PBE calculations in GPAW are used to find the thickness of a film with (10-10) faces at which the mean nearest-neighbour distance of K (P6_3/mmc) equals 4.58 Å to within 0.01 Å. Runs are available at 4.1, 8.2, 12.2 and 16.3 Å and at no other settings.

The search opens with a run at 12.2 Å, which gives 4.62 Å.

That is above the target. To learn which way to go we need a second point, and at 8.2 Å the result is 4.61 Å.

The result moved the right way but is still short of the target, so we go on to 4.1 Å, which gives 4.58 Å.

With this result inside the tolerance, we stop after three runs.